Search of crystals of three elements for a specified value of mean nearest-neighbour distance

From a set of 9 crystals of three elements, a crystal with a mean nearest-neighbour distance of 2.5996 Å is sought, with a tolerance of 0.0300 Å. The mean nearest-neighbour distance is computed for one candidate at a time using SevenNet-l3i5 in SevenNet 0.13.0. The known values of mean atomic mass for the candidates are given below.

\begin{tabular}{lr}
\hline
candidate & mean atomic mass (u) \\
\hline
Ti3Bi4O12 (I4/mmm) & 61.66 \\
LuYO3 (R-3c) & 62.37 \\
GaCu6Sn (Pmm2) & 71.21 \\
CsSnI3 (cubic perovskite) & 126.46 \\
KCu7O4 (C2/m) & 45.66 \\
TiMnO4 (Cmmm) & 27.80 \\
Ta4AlTe8 (F-43m) & 136.28 \\
TiSi3O8 (P3m1) & 21.68 \\
La2SnO4 (I4/mmm) & 65.79 \\
\hline
\end{tabular}

In earlier results for crystals of three elements, those with a higher mean atomic mass have mostly shown a larger mean nearest-neighbour distance. The search makes use of this relation when selecting candidates. The first calculation is carried out for KCu7O4 and yields a mean nearest-neighbour distance of 1.9136 Å. This is too low, so a crystal with a higher mean atomic mass is chosen next: GaCu6Sn, with a mean atomic mass of 71.21 u. It gives 2.6011 Å. This crystal is therefore the one sought, and the search ends after two runs.